At which pressure does the density of GaN (P4_2/mnm) reach 5.70 g/cm³, within 0.01 g/cm³? This is answered here by calculations with PBE in the unnamed plane-wave code. For reference, the available settings are -2, -1, 0, 0.3, 0.7, 1.5, 3, 5, 7.5 and 10 GPa, and no others.

A first run is made at -1 GPa. The result is 5.61 g/cm³.

The current value is too low. From physics, pressure raises the density, so the search steps to 1.5 GPa. This gives 5.70 g/cm³.

With this, the target of 5.70 g/cm³ is reached within the tolerance, and no further runs are needed.